Screening crystals that contain tellurium for a target minimum direct gap

I looked for a minimum direct gap of 0.4 eV, within 0.1 eV, among 10 crystals that contain tellurium. Each candidate was calculated in turn, using PBEsol in VASP 6.6.1. The structures were relaxed with PBE before these calculations.

For guidance I used the mean atomic mass, which is known for all of them:

```json
[
  {"candidate": "B2Te5 (I4/m)", "mean atomic mass (u)": 94},
  {"candidate": "MgZn5Sn2Te8 (P3m1)", "mean atomic mass (u)": 101},
  {"candidate": "ZnSnPb4Te6 (P-3m1)", "mean atomic mass (u)": 148},
  {"candidate": "Tl2BiSbTe4 (C2/m)", "mean atomic mass (u)": 156},
  {"candidate": "Zn2Pb2Te3Se (R3m)", "mean atomic mass (u)": 126},
  {"candidate": "CsKTeCl6 (F-43m)", "mean atomic mass (u)": 57},
  {"candidate": "P2Te3 (Pnma)", "mean atomic mass (u)": 89},
  {"candidate": "Al2Te3 (P6_1)", "mean atomic mass (u)": 87},
  {"candidate": "ZnTe (wurtzite)", "mean atomic mass (u)": 96},
  {"candidate": "Mg4Te3Se (P3m1)", "mean atomic mass (u)": 70}
]
```

I chose by mean atomic mass. In earlier results for crystals that contain tellurium, crystals with a higher mean atomic mass mostly have a smaller minimum direct gap. First up was Al2Te3. The result was 1.5 eV. Too high. Next was ZnSnPb4Te6, with a higher mean atomic mass of 148 u. The result was 0.4 eV. This one fits, so I stopped here.